This entry finds the pressure at which the lattice parameter a of Re (hcp) reaches 2.753 Å, within 0.001 Å. Calculations with r2SCAN in the unnamed plane-wave code supply each value. Only the settings 0, 2.5, 5, 7.5 and 10 GPa are available for this search.

The first run, at 0 GPa, gives 2.758 Å. The value so far is too high. Since pressure usually shortens the lattice parameters, the search moves to 2.5 GPa, which gives 2.752 Å. The run at 2.5 GPa meets the target of 2.753 Å with 2.752 Å, after two runs in all. An interpolation between the runs puts the exact value of 2.753 Å near 2.08 GPa.